The search concerns MgGeO3 (P4mm): which pressure gives a lattice parameter a of 3.461 Å, within 0.001 Å? It is carried out with LDA in SIESTA. No settings other than 0, 0.5, 1 and 1.5 GPa are available for runs.

A first run at 1.5 GPa gives 3.451 Å. So far the result is too low. It is known that pressure usually shortens the lattice parameters. The next setting was therefore 1 GPa, which gave 3.454 Å. A straight line through the last two runs reaches the target at about -0.17 GPa. The nearest available setting, 0 GPa, gives 3.461 Å. This is close enough to the target. The search was completed in three runs.